The aim was to find the pressure at which Hf4WSi5 (R-3m) attained a change in volume per atom of -2.2 % within 0.3 %. Calculations were performed with PW91 in SIESTA. Only the settings 3, 6, 9 and 12 GPa were available for the calculations.

The first run, at 9 GPa, gave -5.8 %.

The first value was too low. To find the direction of change, a run at 12 GPa was added, yielding -7.5 %.

A linear estimate based on the last two runs gave about 2.6 GPa, and the next calculation was made at the nearest setting, 3 GPa. It gave -2.2 %.

This value fell within the tolerance, so the search was concluded after three runs.